## A crystal with the wanted transverse speed of sound among crystals that contain silicon

Which of the 13 crystals that contain silicon has a transverse speed of sound of 2.33 km/s, give or take 0.10 km/s? I checked one candidate at a time with SevenNet-0 calculations in SevenNet 0.13.0.

The mean atomic mass was already known for every candidate, as listed below.

\begin{tabular}{lrr}
\hline
candidate & structure & mean atomic mass (u) \\
\hline
CuSi2SnO6 & C2/c & 33 \\
Zr3PtSi4 & Pm & 73 \\
Ni3IrSi4 & Pm & 60 \\
Si3CO8 & C2 & 19 \\
Ni4Pt3IrSi8 & Pm & 77 \\
ZrSiO4 & I4\_1/amd & 31 \\
Ni2SiGe & Pmn2\_1 & 55 \\
HfWSiGeO8 & Imm2 & 49 \\
Pd3PtSi8 & Pm-3m & 62 \\
Mo2SiC & Pmn2\_1 & 58 \\
Ag2HgSiTe4 & I-42m & 119 \\
TiNbSi4 & P2\_1/m & 42 \\
MgIn2Cd2SiO8 & Cm & 45 \\
\hline
\end{tabular}

Earlier results for crystals that contain silicon show that those with a higher mean atomic mass mostly have a lower transverse speed of sound, so I used that to guide the choice.

I started with MgIn2Cd2SiO8, which gave 2.57 km/s. With the result too high, HfWSiGeO8 came next because of its higher mean atomic mass (49 u). It gave 3.35 km/s. That moved away from the target. So for HfWSiGeO8 the mean atomic mass alone doesn't decide it. With the result too high, Zr3PtSi4 came next because of its higher mean atomic mass (73 u). It gave 2.28 km/s. That puts it within the tolerance, so I stopped the search with this crystal.